We want to find the biaxial strain in the (001) plane at which SiGe3 (P-4m2) has a strain normal to the plane of −2.1 %, to within 0.2 %, using Tersoff calculations in LAMMPS 22 Jul 2025. Calculations are available only at the following settings: -3, -1.5, +1.5 and +3 %.

The first run, at −1.5 %, gives 1.1 %.

The value so far is too high. Since a crystal that is stretched in a plane usually gets thinner across it, the next setting to try is +3 %, which gives −2.2 %.

The result lies within the tolerance of the target value, so no further runs are needed.

Interpolated between the runs, the setting for exactly −2.1 % is about +2.86 %.